### Reaching a set volume per atom in Ni2Pd2Si3Ge (Pm) by adjusting the biaxial strain in the (001) plane

This section searches for the biaxial strain in the (001) plane at which Ni2Pd2Si3Ge (Pm) has a volume per atom of 13.62 Å³, within 0.01 Å³. The runs use PBEsol in VASP. The data set covers -1, -0.5, 0, +0.5 and +1 % and no intermediate settings.

The first run, at +1 %, gives 13.68 Å³. The value so far is too high. Since stretching a crystal usually gives it more volume, the next run uses +0.5 %, which gives 13.62 Å³. Since this lies within the tolerance of the target, no further runs are needed.